### Biaxial strain in the (0001) plane as a handle on the volume per atom of CoIrMo2 (P3m1)

Using PET-OMat-S in UPET, we vary the biaxial strain in the (0001) plane for CoIrMo2 (P3m1) until its volume per atom comes to 14.52 Å³, within 0.01 Å³. Keep in mind that runs can be done only at -0.5, 0, +0.5 and +1 %.

At 0 %, the first result is 14.34 Å³.

Because stretching a crystal usually gives it more volume, a value that is too low calls for +1 % next. This run gives 14.52 Å³. That is close enough to the target of 14.52 Å³, and the search stops.